## Tuning the electron affinity of GaSe (single layer) by strain along a shortest lattice vector under uniaxial stress

The aim is to find the strain along a shortest lattice vector under uniaxial stress at which GaSe (single layer) has an electron affinity of 3.764 eV to within 0.008 eV. Each run is an HSE06@PBE calculation in GPAW. The crystal structures had been relaxed with PBE before these calculations. Only -1, -0.5, 0, +0.5 and +1 % can be used as settings for the runs.

At 0 %, the first calculation yields 3.690 eV.

The result falls short of the target. A run at +0.5 % shows which way to move, giving 3.728 eV.

A straight line through the two latest results crosses the target at roughly +0.97 %. With +1 % as the nearest available setting, the run gives 3.767 eV.

This meets the target within the tolerance, which ends the search.